Here the search runs over 12 crystals that contain aluminium: the aim is a mean nearest-neighbour distance of 2.02 Å, within 0.02 Å, and each candidate is calculated on its own with SevenNet-l3i5 in SevenNet 0.13.0. For every candidate, the mean atomic mass is known in advance:

| candidate | structure | mean atomic mass (u) |
|---|---|---|
| Al3Ga2Sb2As3 | R3m | 68.9 |
| TiTaAl2 | P3m1 | 70.7 |
| BaZrAl2O6 | P4/mmm | 37.9 |
| AlIn5N6 | P31m | 57.1 |
| Al6CoCu2Ag | P3m1 | 45.6 |
| Al3BSb2As2 | Pmm2 | 60.6 |
| MnAlPb | P4/nmm | 96.4 |
| Y2ScAlN4 | I4/mmm | 38.2 |
| AlGaIn3As5 | Cm | 81.6 |
| AlInAsP | Pmm2 | 61.9 |
| Y3AlInN5 | Imm2 | 47.9 |
| Al5Ni2Cu2Pt | P3m1 | 57.4 |

For crystals that contain aluminium, past results indicate that the mean atomic mass and the mean nearest-neighbour distance tend to rise together. A higher mean atomic mass therefore points to a larger mean nearest-neighbour distance, which informs the next choice. The search opens with AlInAsP, and the result is 2.48 Å. Since the value is above the target, a crystal with a lower mean atomic mass comes next. BaZrAl2O6, whose mean atomic mass is 37.9 u, yields 2.02 Å. This crystal is the one the search set out to find.